### Searching crystals of three elements for a given density

Task: among 11 crystals of three elements, identify one whose density is 4.370 g/cm³ to within 0.200 g/cm³. The density is obtained with PBEsol calculations in VASP 6.6.1, one crystal at a time. The table gives the known mean atomic mass of each candidate.

| candidate | structure | mean atomic mass (u) |
|---|---|---|
| LiAgS | half-Heusler | 49.0 |
| InBP2 | P-4m2 | 46.9 |
| SrCaGa8 | Cmmm | 68.5 |
| AlAu2Sn | P-6m2 | 134.9 |
| AlGa3Sb4 | Amm2 | 90.4 |
| Al7BN8 | Cm | 19.5 |
| ZnSn3Te4 | P4/mmm | 116.5 |
| MnFeNi | P3m1 | 56.5 |
| Sc2SnTe4 | I-4m2 | 102.7 |
| Mg3ZnO4 | C2/m | 25.3 |
| Zr3Ta5Si8 | Pm | 87.7 |

Earlier results for crystals of three elements show that those with a higher mean atomic mass mostly have a higher density. This guides the choice. Candidate 1 is ZnSn3Te4, with a density of 6.657 g/cm³. Too high, so Zr3Ta5Si8 is tried next, with its lower mean atomic mass of 87.7 u. Result: 9.224 g/cm³. The result for Zr3Ta5Si8 moved away from the target, against the rule of thumb, so the mean atomic mass is not all that counts. The search continues. Since the value exceeds the target, we choose a lower mean atomic mass: Al7BN8 (19.5 u), which gives 3.290 g/cm³. A linear estimate from the last two results gives a mean atomic mass of roughly 31.9 u. The closest remaining candidate is Mg3ZnO4, at 25.3 u, which gives 4.451 g/cm³. That is close enough to the target, so this crystal is the answer.